This search asks which of 13 crystals that contain cadmium reaches a volume per atom of 13.77 Å³, with a tolerance of 0.90 Å³. The calculations use SevenNet-l3i5 in SevenNet and treat the candidates one by one.

To guide the search, we use the mean atomic mass, which is already known for every candidate and is listed in the following table.

| candidate | mean atomic mass (u) |
|---|---|
| Cd2TeSe (R-3m) | 108 |
| Cd4Hg2TeSe5 (P3m1) | 114 |
| Zn3CdS4 (Amm2) | 55 |
| SrCrCdBiSe6 (F-43m) | 93 |
| CdGeAs2 (I-42d) | 84 |
| Mg2Zn2CdO5 (R3m) | 37 |
| Cd5Te4S (R3m) | 110 |
| ZnCd2HgS4 (P3m1) | 77 |
| Mg3CdF8 (C2/m) | 28 |
| SrCd (CsCl type) | 100 |
| CdNi3N (Pm-3m) | 60 |
| Sc2CdSnO6 (P-6m2) | 42 |
| Cd5Se4S (R3m) | 91 |

Earlier results for crystals that contain cadmium show that those with a higher mean atomic mass mostly have a larger volume per atom as well, and we can use this to guide our choice. We begin with CdGeAs2, whose volume per atom comes out as 26.38 Å³. The result is too high. Following our rule, we turn to Mg2Zn2CdO5, which has a lower mean atomic mass of 37 u, and obtain 13.21 Å³. That is close enough to 13.77 Å³, which makes this crystal the one we wanted. We needed two runs to find it.